At which pressure does the lattice parameter a of TaSiSnC (P3m1) reach 3.06 Å, within 0.01 Å? We answer this with PBEsol calculations in VASP. Runs can be performed at 0, 5, 10, 15 and 20 GPa, but not at any intermediate setting.

A first run at 15 GPa gives 3.03 Å. The value we have is too low, and pressure usually shortens the lattice parameters. This places the next run at 10 GPa, which returns 3.06 Å. This lies within the tolerance, which completes the search.